Question: at which biaxial strain in the (001) plane does the band gap of Ba2HfTiO6 (Amm2) come to 5.05 eV, within 0.01 eV? I answer it with GLLB-SC calculations in GPAW. Before computing the values, I relaxed the structures with PBEsol. The available settings are -2, -1, 0, +1 and +2 %, and nothing in between.

The first run, at -2 %, gives 5.08 eV. Since the first run sat at an extreme setting and gave too high a value, only one direction is left to search. The next run used 0 %. It gave 5.00 eV. A linear estimate gives about -1.2 %. I take -1 %, the nearest setting, and get 5.05 eV. This result is within the tolerance, so no further runs are needed.

All runs described above are listed below in the order I made them.

```
strain (%)  band gap (eV)
-2                   5.08
0                    5.00
-1                   5.05
```